Finding the biaxial strain in the (001) plane that gives Ta2Nb2Mo2C3 (C2/m) a target volume per atom

For Ta2Nb2Mo2C3 (C2/m), the biaxial strain in the (001) plane is varied until the volume per atom reaches 13.205 Å³ within 0.050 Å³. All runs use MACE-MPA-0 in MACE. Calculations can be performed at -3, -1.5, 0, +1.5 and +3 % only.

The first run, at 0 %, gives 13.434 Å³.

−1.5 % is chosen next because the value is too high and stretching a crystal usually gives it more volume. The calculation returns 13.200 Å³. The search ends at −1.5 %, where the result of 13.200 Å³ is within the tolerance.